At which biaxial strain in the (0001) plane does the density of states near the Fermi level of YNb3Mn3Ge6 (P6mm) come to 0.518 states/eV per atom? The tolerance is 0.005 states/eV per atom. Runs are done with r2SCAN in the unnamed plane-wave code. Structures come from an earlier relaxation with PBEsol. The choice is limited to -1.6, -0.8, 0, +0.8 and +1.6 %. Runs at other settings are not possible.

Run 1, at -0.8 %: 0.466 states/eV per atom. This is too low. One run does not show which way to go, so a second run is made at 0 %. It gives 0.488 states/eV per atom.

The last two points on a straight line give about +1.09 % for the target. The run goes to +0.8 %, the nearest option, and gives 0.520 states/eV per atom. This lies within the tolerance. The search ends.

Here are the runs, in the order in which they were done.

| strain (%) | DOS within 0.4 eV of the Fermi level (states/eV per atom) |
|---|---|
| -0.8 | 0.466 |
| 0 | 0.488 |
| 0.8 | 0.520 |